## Target band gap for InSe (R3m) and the pressure that gets there

We want the pressure that brings the band gap of InSe (R3m) to 2.66 eV, give or take 0.01 eV. Calculations with revM06, run in VASP 6.6.1, are used to find it. The geometries used here come from an earlier relaxation with r2SCAN+D3(BJ). Only 0, 2, 4 and 6 GPa are on offer as run settings.

A first calculation at 0 GPa comes out at 2.47 eV. As the opening run used the end-most setting and the result was too low, the search can only go one way from here. 4 GPa gave 2.66 eV. Inside the tolerance, so no further runs are needed. Two runs in all.